### The volume per atom of crystals of space group Pm and a search for a chosen value

The question here was which of the 12 crystals of space group Pm reaches a volume per atom of 31.32 Å³ to within 0.70 Å³. I used PBEsol in VASP and calculated the candidates one after the other. I started from the known mean atomic mass of the candidates, listed below.

| candidate | mean atomic mass (u) |
|---|---|
| Rb2S3N2O3 | 34 |
| Al6Ni4CuPt | 55 |
| Cd6Te3Se2S | 104 |
| Sc3GaN4 | 33 |
| CdAg2Sn | 112 |
| MgCdHg2SeS3 | 89 |
| In3Ag5 | 110 |
| Ni4Pt3RuSi8 | 72 |
| LiAuH2S2 | 45 |
| Si5Ge7 | 54 |
| GeSn | 96 |
| Cd3Hg3Te4S2 | 126 |

Since earlier results for crystals of space group Pm show that a higher mean atomic mass mostly means a larger volume per atom, I used the mean atomic mass to decide where to look next.

The first candidate I calculated was Al6Ni4CuPt, and its volume per atom came out as 12.36 Å³. Since the result was below the target, I moved to a higher mean atomic mass and tried Cd3Hg3Te4S2 (126 u), which gave 31.20 Å³. I took this crystal as the answer, having made two runs.